We run SIESTA 5.4.2 with LDA at several values of the pressure until the minimum direct gap of InSe (P6_3/mmc) lies within 0.01 eV of 0.29 eV. Runs are possible only at 0, 0.5, 1 and 2 GPa, and the search therefore stays within this set.

We begin with a run at 0 GPa. It gives 0.23 eV. With the first setting at the edge of the range and its value too low, the search has only one direction to go. It proceeds to 0.5 GPa, which gives 0.26 eV. A linear estimate from the last two runs places the target near 1.00 GPa. We run at 1 GPa, the closest setting available, and obtain 0.29 eV. This is close enough to the target of 0.29 eV, and the protocol ends after three runs.

We collect every run from the steps above in the following table, in the order of execution.

| pressure (GPa) | minimum direct gap (eV) |
|---|---|
| 0 | 0.23 |
| 0.5 | 0.26 |
| 1 | 0.29 |